For ReB2 (P6_3/mmc), the density should come to 12.750 g/cm³, within 0.009 g/cm³, and the task is to find the strain along [0001] under uniaxial stress that does this. Calculations are made with PBEsol in the unnamed plane-wave code. The calculations can be set up at -1, -0.5, 0, +0.5 and +1 %, and at no other settings.

Starting at 0 %, the calculation gives 12.795 g/cm³.

So far the result is too high. It is known that stretching a crystal usually lowers its density. That points to +0.5 % as the next setting, and it gives 12.750 g/cm³. This lies within the tolerance of the target, so the search ends here.